This section determines the share of Ge replaced by Si for which the mean nearest-neighbour distance of ZnGeP2 (P-4m2) is 2.3165 Å within 0.0007 Å. All runs use MACE-MPA-0 in MACE. Runs are available at 0, 33.3, 66.7 and 100 % and at no intermediate or further settings.

The first calculation is done at 33.3 % and gives 2.3361 Å. This is too high. Since one run does not show which direction to go, a second run is made at 66.7 %. It gives 2.3180 Å. Since the value moved toward the target but did not reach it, the next run is at 100 %, further in the same direction. It gives 2.3162 Å. The result is within the tolerance, which ends the search. In total, three runs were needed. Interpolated between the calculated points, the setting for exactly 2.3165 Å is about 94.4 %.